Selecting from crystals that contain indium by band gap

Among 9 crystals that contain indium, we look for a band gap of 3.881 eV, to within 0.040 eV, running r2SCAN0 in VASP for one candidate after another. Before the calculations, each structure was relaxed with HSE06. Listed below: the known mean atomic mass of all candidates.

```
candidate          mean atomic mass (u)
ZnIn2SnP4 (I-42m)                  67.2
Al4InSb4P (I-4)                    74.1
InCuTe2 (I-42d)                   108.4
In2O3 (R-3c)                       55.5
GaInCuAgSe4 (I-4)                  84.0
InB4Sb4P (I-4)                     67.6
ZnIn2SnP4 (Pmm2)                   67.2
Ga4InSb4P (I-4)                    91.2
ZnIn2SnP4 (Amm2)                   67.2
```

The choice is guided by earlier results for crystals that contain indium: where the mean atomic mass is higher, the band gap is mostly smaller.

With InCuTe2 as the starting point, the result is 1.845 eV. Since the result falls short of the target, ZnIn2SnP4 (I-42m) follows, with a lower mean atomic mass of 67.2 u, and yields 2.440 eV. Too low. Turning to a lower mean atomic mass, the next candidate is In2O3 (55.5 u), which gives 3.881 eV. That matches the target of 3.881 eV, so this is the crystal the search was looking for. Total: three runs.